Among 9 germanium vacancies in crystals that contain nitrogen, the search looks for a defect formation energy of 8.56 eV, allowing 0.20 eV. Each candidate is calculated separately with SevenNet-l3i5 in SevenNet 0.13.0.

The table lists the outward shift of the neighbours of every candidate, taken from earlier calculations.

\begin{tabular}{lrrr}
\hline
candidate & crystal structure & defect & mean outward shift of neighbours (Å) \\
\hline
Si3Ge3N8 & R3 & Ge vacancy, cell of 27 atoms & 0.033 \\
SiGeN2O & Cm & Ge vacancy, −1.5\% biaxial strain in the (001) plane, cell of 34 atoms & 0.076 \\
LiGe2N3 & Cmc2\_1 & Ge vacancy, cell of 35 atoms & 0.132 \\
SiGe3N4O2 & P1 & Ge vacancy (site 3 of 3), cell of 29 atoms & -0.023 \\
Ge2SiN4 & Cc & Ge vacancy (site 1 of 2), cell of 27 atoms & 0.013 \\
Zn3Al2Ge3N8 & Cmm2 & Ge vacancy (site 2 of 2), cell of 31 atoms & 0.565 \\
Si2Ge3SnN8 & C2 & Ge vacancy (site 1 of 2), cell of 27 atoms & 0.087 \\
Ge3N4 & P6\_3/m & Ge vacancy, cell of 27 atoms & 0.052 \\
Zr3Ge3N8 & R3 & Ge vacancy, cell of 27 atoms & 0.230 \\
\hline
\end{tabular}

Earlier results for germanium vacancies in crystals that contain nitrogen show that those with a larger outward shift of the neighbours mostly have a lower defect formation energy. This guides the choice of candidates.

The calculation for the Ge vacancy in Zr3Ge3N8 comes first and yields 4.24 eV.

Too low. A crystal with a smaller outward shift of the neighbours is chosen, the Ge vacancy in SiGe3N4O2 (-0.023 Å), and gives 9.68 eV.

A straight line through the two latest results gives an outward shift of the neighbours of about 0.029 Å. The Ge vacancy in Si3Ge3N8 comes nearest with 0.033 Å, and its result is 7.91 eV.

Linear estimate from the last two results: an outward shift of the neighbours of about 0.012 Å. The closest remaining candidate is the Ge vacancy in Ge2SiN4, at 0.013 Å. Result: 8.07 eV.

Outcome: no crystal found. Taken together, the results and the search rule put the expected outward shift of the neighbours between -0.023 Å and 0.013 Å. None of the candidates not yet computed falls in this interval. Closest value obtained: 8.07 eV, for the Ge vacancy in Ge2SiN4.